The objective was a lattice parameter a of 4.0348 Å (tolerance 0.0050 Å) for Al3NiCu (P3m1), adjusted through the pressure. Runs were done in UPET with PET-OMat-S. Runs were restricted to 0, 2.5, 5 and 10 GPa.

Run one was done at 0 GPa and gave 4.0920 Å. The last result was too high. The next setting, 2.5 GPa, was chosen on the side indicated by the fact that pressure usually shortens the lattice parameters. It gave 4.0636 Å.

The last two runs, joined by a straight line, indicated about 5.0 GPa. At 5 GPa, the closest available, the result was 4.0374 Å. The tolerance was met, and the search ended here.